This part records a search among 9 crystals that contain gadolinium for a maximum atomic spin moment of 6.83 μB, within 0.01 μB. Each candidate was calculated on its own with LDA in VASP 6.6.1.

Here are the candidates with their mean nearest-neighbour distance, as found in earlier calculations:

```json
[
  {"candidate": "GdSc (CsCl type)", "mean nearest-neighbour distance (Å)": 3.210},
  {"candidate": "GdAg (CsCl type)", "mean nearest-neighbour distance (Å)": 3.088},
  {"candidate": "GdScO3 (P3m1)", "mean nearest-neighbour distance (Å)": 2.142},
  {"candidate": "GdAlO3 (P3m1)", "mean nearest-neighbour distance (Å)": 1.979},
  {"candidate": "Gd2SO2 (P-3m1)", "mean nearest-neighbour distance (Å)": 2.383},
  {"candidate": "NaGdS2 (R-3m)", "mean nearest-neighbour distance (Å)": 2.757},
  {"candidate": "GdAu (CsCl type)", "mean nearest-neighbour distance (Å)": 3.071},
  {"candidate": "GdScAlN3 (Imm2)", "mean nearest-neighbour distance (Å)": 2.140},
  {"candidate": "GdN (rock salt)", "mean nearest-neighbour distance (Å)": 2.444}
]
```

I chose candidates using a trend from earlier results for crystals that contain gadolinium. Within this group, a larger mean nearest-neighbour distance is mostly accompanied by a larger maximum atomic spin moment.

First I calculated NaGdS2 and got 6.77 μB.

To bring the value up, I turned to a crystal with a larger mean nearest-neighbour distance. That was GdSc, at 3.210 Å, which gave 6.82 μB.

With this result within the tolerance, the search is over after two runs, and this is the crystal I was after.